The question is which of 10 crystals that contain oxygen has a volume per atom of 9.161 Å³, within 0.200 Å³. We calculate the volume per atom with r2SCANh in VASP, one candidate at a time.

What we already know for every candidate is the mean atomic mass, listed here.

| candidate | structure | mean atomic mass (u) |
|---|---|---|
| Ca2NbAlO6 | Fm-3m | 29.6 |
| La2O3 | P-3m1 | 65.2 |
| CeSnO4 | P4/mmm | 53.8 |
| TiZnO3 | R-3 | 32.2 |
| Mg2NbAlO6 | Fm-3m | 26.4 |
| Sr2NbAlO6 | Fm-3m | 39.1 |
| LuSiO | R-3m | 73.0 |
| LaSiO | R-3m | 61.0 |
| CaSiO3 | cubic perovskite | 23.2 |
| SrO | CsCl type | 51.8 |

For crystals that contain oxygen, the mean atomic mass and the volume per atom have mostly risen together in earlier results: a higher mean atomic mass, a larger volume per atom. That tells us where to look next. Let's begin with SrO. Its volume per atom is 14.949 Å³. Since that's too high, we look for a lower mean atomic mass. For CaSiO3 the mean atomic mass is 23.2 u, and the result is 9.072 Å³. Since the result is within the tolerance of the target value, this is the crystal we wanted.